I searched for the biaxial strain in the (001) plane that gives Si2N2O (Cmc2_1) a band gap of 7.14 eV, accepting a deviation of 0.01 eV. All runs used PBE0@PBE with GPAW 26.7.0. The crystal structures had been relaxed with PBE before these calculations. Please keep in mind that only -0.5, 0, +0.5 and +1 % can be computed. Intermediate settings are not accessible.

At -0.5 %, the calculation gives 7.21 eV.

Since the starting point was an extreme setting and the result was too high, the search can only move in one direction. The next candidate is 0 %, and it yields 7.14 eV. The search ends here, with 7.14 eV at 0 %, after two runs.